Finding the pressure that gives Ti2Sn (P6_3/mmc) a chosen mean nearest-neighbour distance

The question is this. At which pressure does the mean nearest-neighbour distance of Ti2Sn (P6_3/mmc) reach 2.717 Å, within 0.003 Å? We answer it with calculations using PET-OMat-S in UPET 0.3.1. The available settings are limited to 0, 2.5, 5, 7.5 and 10 GPa. Other settings cannot be computed.

At 0 GPa, the starting point, the value comes out as 2.771 Å. Here the result is too high. Since pressure usually brings the atoms closer together, we can tell where to look rather than guess. The next run uses 5 GPa, and it yields 2.733 Å.

The last two runs define a straight line. It meets the target at about 7.1 GPa, so we take the nearest setting, 7.5 GPa. The result is 2.716 Å. The run at 7.5 GPa gives 2.716 Å, which is close enough to 2.717 Å. The search ends after three runs.